We look for a crystal among 15 crystals of space group P-3m1 that contain carbon with a density of 7.884 g/cm³. A result within 0.200 g/cm³ counts. Each candidate is calculated on its own with PBEsol in VASP. The table below gives the known mean atomic mass of every candidate.

```
candidate	mean atomic mass (u)
Nb3C2	60.55
Hf4Al2CO	99.49
InAgB2C2	44.72
TiWCN	64.43
Zr2HfCN2	66.83
Cs2PtC2	96.98
TaNbC	95.29
Ti4Sn2CN	56.86
Ti4V2CN	39.92
Zr8Al4CN3	55.73
LiAuB2C2	41.59
Nb4BCS2	57.32
ZrNb2C3	52.18
TiMo2CN2	46.63
Hf2VC3	73.99
```

The choice was guided by earlier results for crystals of space group P-3m1 that contain carbon. In that group, those with a higher mean atomic mass mostly have a higher density.

The first candidate is Zr8Al4CN3. Its density comes out as 5.670 g/cm³. That value is too low. We move to a higher mean atomic mass and take Hf2VC3, whose mean atomic mass is 73.99 u. The result is 11.147 g/cm³. A linear estimate from the last two results gives a mean atomic mass of about 63.11 u. TiWCN is the closest of the remaining candidates, with 64.43 u. It gives 10.580 g/cm³. This is too high. So we pick a crystal with a lower mean atomic mass: Ti4Sn2CN, with 56.86 u. It gives 6.585 g/cm³. The last two results give a linear estimate of about 59.32 u for the mean atomic mass. Among those left, Nb3C2 is nearest, at 60.55 u. It gives 7.876 g/cm³. This is within the tolerance of the target. So this is the crystal we were looking for.